**Search over thickness of a film with (110) faces for the wanted electron affinity of CdS (zinc blende)**

This part of the work searches over thickness of a film with (110) faces for CdS (zinc blende) until its electron affinity matches 4.355 eV to within 0.020 eV, using PW91 calculations in GPAW. The crystal structures were relaxed beforehand with PBEsol. Runs are only possible at 4.2, 6.2, 8.3 and 10.4 Å.

First up is the run at 4.2 Å, which gives 3.918 eV. A value that is too low from the very end of the range narrows things down to one side. Our next run therefore used 6.2 Å, and it returned 4.139 eV. The value moved toward the target but fell short, so the next run is further along, at 10.4 Å, giving 4.407 eV. Between 6.2 Å and 10.4 Å the value crosses the target, so 8.3 Å was next. It gives 4.348 eV. With that inside the tolerance, we can stop. The search used four runs altogether.